I wanted to find the biaxial strain in the (001) plane at which SnO2 (rutile) had a band gap of 0.32 eV, to within 0.01 eV, and ran AM05 calculations in SIESTA to find it. I was limited to runs at -0.75, 0, +0.75 and +1.5 %, so no intermediate settings were tried.

The starting point was +1.5 %, and the run there gave 0.20 eV. The result from the first run, made at an end setting, was too low. Because no setting existed past that end, the search could only continue in one direction, and 0 % gave 0.30 eV.

Still not far enough, though the direction was right, so I continued to -0.75 %. That gave 0.36 eV. No setting hit the target. The results for -0.75 % and 0 %, which are neighbours among the available settings, bracketed 0.32 eV, but neither was within the tolerance. The closest was 0 % at 0.30 eV, and a straight line between the two results reaches the target at about -0.25 %.